# Searching crystals that contain silicon for a target density

The target is a density of 6.070 g/cm³, within 0.400 g/cm³. There are 15 crystals that contain silicon to choose from. Candidates are calculated one by one, using PET-MAD-S 1.6 in UPET 0.3.1. For each candidate, the mean atomic mass is known in advance. It is shown below.

```
candidate         mean atomic mass (u)
Zr2SiC (Pmmn)                     55.6
HfSi (Pnma)                      103.3
ZrWSi4 (C2/m)                     64.6
SiC3 (P-4m2)                      16.0
ZnAg2SiS4 (I-4)                   54.7
Rb2PtSi2 (P-3m1)                  84.4
SiSnPb (Cm)                      118.0
Si3GeO8 (Immm)                    23.7
W2MoSi5Ge (C2)                    75.2
Si5Ge8Pb3 (Pmm2)                  83.9
Pt2SiSn (Pmn2_1)                 134.2
ZnAg2SiH8 (P3m1)                  26.4
Pt2SiGe (Pm)                     122.7
Si2Ge3Sn (Imm2)                   65.5
W4Si5C3 (Cm)                      76.0
```

For crystals that contain silicon, earlier results link two properties. When the mean atomic mass is higher, the density is mostly higher. The search follows this trend.

Si2Ge3Sn is calculated first. The result is 4.613 g/cm³.

The result is below the target. A crystal with a higher mean atomic mass is needed. Si5Ge8Pb3 has a mean atomic mass of 83.9 u, and it gives 5.577 g/cm³.

A linear estimate points to a mean atomic mass of roughly 93.3 u. Of the remaining crystals, Rb2PtSi2 is closest, with 84.4 u. The calculation gives 3.395 g/cm³.

This step went the wrong way. Rb2PtSi2 was chosen for its mean atomic mass, but the result moved away. The mean atomic mass alone does not decide. The search continues. We fall short of the target, so the next candidate is SiSnPb, with a higher mean atomic mass of 118.0 u. Its result is 6.162 g/cm³.

This crystal meets the target of 6.070 g/cm³. The search is complete.